Crystals of space group Pmm2 with a prescribed maximum atomic spin moment

Among 8 crystals of space group Pmm2, we look for one with a maximum atomic spin moment of 3.74 μB, to within 0.02 μB. Candidates are calculated one after another with LDA in CP2K. Previous calculations provide the mean nearest-neighbour distance of all candidates. They are collected in the following table.

| candidate | mean nearest-neighbour distance (Å) |
|---|---|
| Cr2AsIBr2 | 2.49 |
| Cr2SbIBr2 | 2.55 |
| Cr4S3Br4O | 2.31 |
| Cr2PIBr2 | 2.45 |
| Cr2SeI2O | 2.36 |
| Cr2BiIBr2 | 2.57 |
| CaMgMn2Bi4 | 2.97 |
| NaTiSeS | 2.43 |

For crystals of space group Pmm2, earlier results indicate that the maximum atomic spin moment is mostly larger where the mean nearest-neighbour distance is larger. The choice of candidates follows this trend.

The first candidate is Cr2PIBr2. Its maximum atomic spin moment comes out at 3.53 μB.

The last result is too low, so the next candidate has a larger mean nearest-neighbour distance: Cr2AsIBr2, with 2.49 Å. It gives 3.48 μB.

Cr2AsIBr2 breaks the rule of thumb: its result is further from the target. Other factors than the mean nearest-neighbour distance matter here. The search continues. To raise the result, Cr2BiIBr2 is taken next, with a larger mean nearest-neighbour distance of 2.57 Å. It gives 3.75 μB.

This crystal meets the target 3.74 μB within the tolerance, so it is the one sought. The search ends after three runs.